**Share of Ti replaced by Hf needed for a target lattice parameter a of Ti4AlRu5 (P4/mmm)**

For Ti4AlRu5 (P4/mmm), the lattice parameter a depends on the share of Ti replaced by Hf. Runs with HSE06 in the unnamed plane-wave code find the share of Ti replaced by Hf that gives 3.064 Å, within 0.002 Å. Calculations can be done at 0, 5, 12.5 and 25 % and at no other setting.

The search starts at 0 %. The result is 3.044 Å.

The value from the first run is too low. That run used an extreme setting, so only one direction is left. We take 12.5 % next. The result is 3.063 Å. At 12.5 %, the result is 3.063 Å. The target is met after two runs.